Finding the biaxial strain in the (100) plane at which Hf3SiO8 (Immm) reaches a target volume per atom

This section seeks the biaxial strain in the (100) plane that brings the volume per atom of Hf3SiO8 (Immm) to 10.847 Å³, within 0.020 Å³. The calculations are done with r2SCAN in VASP. Within this work, runs are possible at -2.25, -1.5, -0.75 and 0 % and at no other settings.

First, -0.75 % is tried, giving 11.073 Å³. It is known that stretching a crystal usually gives it more volume. With the present value too high, the next run therefore uses -2.25 %, which yields 10.845 Å³. Since this result is close enough to the target of 10.847 Å³, the search ends. Between the runs, interpolation places exactly 10.847 Å³ at about -2.237 %.